Candidates with a given Fermi velocity from crystals that contain gold

Among 8 crystals that contain gold, one with a Fermi velocity within 0.3 ×10⁵ m/s of 12.4 ×10⁵ m/s is sought. Calculations with rVV10 in VASP 6.6.1 are run for one candidate at a time. Listed below is the volume per atom of the candidates, as found in earlier calculations.

```
candidate  structure  volume per atom (Å³)
Cu2AuPt        F-43m                15.243
TiCu2Au        F-43m                14.976
ScAuO2        P4/mmm                14.811
AlAuO2        P4/mmm                13.207
CoCu2Au        F-43m                13.754
InCu2Au        F-43m                16.579
Cu2AuSn        F-43m                17.171
InAuO2        P4/mmm                15.510
```

Earlier results for crystals that contain gold show that those with a larger volume per atom mostly have a higher Fermi velocity. This guides the choice of candidates.

First in line is CoCu2Au, with a Fermi velocity of 1.6 ×10⁵ m/s. Since the value is below the target, a candidate with a larger volume per atom is chosen: InCu2Au, at 16.579 Å³. Its result is 12.5 ×10⁵ m/s. With this result, the search has found its crystal.